# Which pressure brings ScVSi2 (Pmma) to the wanted density?

The task is to find the pressure that brings the density of ScVSi2 (Pmma) to 4.39 g/cm³, within 0.01 g/cm³. Calculations with PBE in Quantum ESPRESSO 7.5 answer it. At present the workflow accepts just the settings 0, 2.5, 5 and 7.5 GPa.

The first result is 4.14 g/cm³, at 0 GPa. The last run leaves the value too low. It is known that pressure raises the density. Accordingly, the next run takes 2.5 GPa, giving 4.23 g/cm³. A linear estimate from the last two runs puts the target near 6.9 GPa. We run the nearest available setting, 7.5 GPa, and get 4.39 g/cm³. The value is close enough to 4.39 g/cm³, so no further runs follow.